Finding the biaxial strain in the (0001) plane that gives Y2O3 (R-3c) a chosen in-plane stress

The aim is to find the biaxial strain in the (0001) plane at which Y2O3 (R-3c) has an in-plane stress of -4.661 GPa, within 0.500 GPa. Method: PBEsol in SIESTA. The available settings are -1.5, -0.75, +0.75 and +1.5 %, and no others can be run.

The first run, at -0.75 %, gives -2.300 GPa.

-1.5 % comes next, because more stretching needs more tensile stress and the value so far is too high. It gives -4.641 GPa.

Close enough to the target. Search finished after two runs.